Let me now determine at which biaxial strain in the (100) plane the in-plane stress of Zn3BeCd4Te8 (Pm) equals 1.73 GPa to within 0.20 GPa. I calculate it with LDA, running the unnamed code. For this question I work with the settings -2, -1, +1 and +2 % only, because those are the ones at which a run can be done.

My first calculation is at -2 %. It gives -1.73 GPa. The current result is too low. I use the fact that more stretching needs more tensile stress, so -1 % is the natural next step. It gives -0.85 GPa. Drawing a straight line through the last two results, I expect the target near +1.9 %. I take the closest available setting, +2 %, and get 1.65 GPa. With 1.65 GPa at +2 %, I have reached 1.73 GPa within the tolerance, after three runs in total.